For YCu (CsCl type), the question is at which share of Y replaced by Sc the Debye temperature reaches 344.29 K, within 4.00 K. Calculations with PBEsol in the unnamed plane-wave code answer it one run at a time. The calculations can only be carried out at a fixed set of settings, namely 0, 25, 50, 75 and 100 %.

Starting at 100 %, the calculation returns 366.97 K. The first run already used a setting at one end of the available range, and its result came out too high. That leaves only settings on one side to try, so the next run uses 50 %. It gives 325.86 K. If the result changed in a straight line, the target would lie at about 72 %. The run at 75 %, the nearest available setting, gives 344.95 K. With 344.95 K at 75 %, the 344.29 K target is met after three runs.